Finding the share of Sb replaced by P at which ScSb (rock salt) reaches a chosen mean nearest-neighbour distance

The aim is a mean nearest-neighbour distance of 2.70 Å for ScSb (rock salt), within 0.01 Å, by changing the share of Sb replaced by P. Each setting was calculated with PET-OMAD-S, using UPET. Since the calculations can only be done at 0, 25, 50, 75 and 100 %, the question really comes down to which of these settings gets closest.

Starting at 0 %, the value is 2.90 Å. Starting at an extreme setting has a useful consequence here: the value was too high, so every remaining candidate lies on the same side. The next run used 25 % and returned 2.84 Å. If the value changed linearly, the target would be reached near 83 %. So the next run is at 75 %, the nearest setting available, giving 2.70 Å. That is close enough to 2.70 Å, so no further runs were needed.